Among 10 point defects in crystals that contain magnesium, one with a change in volume per atom of -1.924 % is sought. The tolerance is 0.100 %. Calculations use PBE in SIESTA 5.4.2 and cover one candidate per run.

The distance to the site's neighbours of each candidate is known from earlier calculations. The values are listed below.

```
candidate   crystal structure                      defect  mean distance to neighbours (Å)
Mg                        hcp                    4.17% Ag                            3.112
MgZnSe2                P6_3mc                      25% Cu                            2.470
Mg6ZnO7                  R-3m                     4.76% N                            2.175
KMgF3        cubic perovskite                    12.5% Bi                            2.310
BaMg2Bi2                P-3m1                    16.7% Sn                            2.937
MgNi2O4                I4_1/a                      25% Mn                            1.923
SrCa2MgPb2             Pmn2_1                    12.5% Ga                            3.110
MgPbSeS                   R3m   P-doped, cell of 28 atoms                            2.748
LiMg2                   P-3m1  Ag-doped, cell of 24 atoms                            3.107
Mg2Zn3CdS6               P3m1                     5.56% P                            2.369
```

The choice of candidates relies on earlier results for point defects in crystals that contain magnesium. There, the change in volume per atom mostly falls as the distance to the site's neighbours rises. Those with a larger distance to the site's neighbours mostly have a smaller change in volume per atom.

The first candidate is SrCa2MgPb2 with 12.5% Ga. Its change in volume per atom comes out as -0.881 %. The last result is too high. A crystal with a larger distance to the site's neighbours is next. This is Mg with 4.17% Ag, with a distance to the site's neighbours of 3.112 Å. It gives -1.975 %. The condition is fulfilled by this crystal. No further candidates are examined.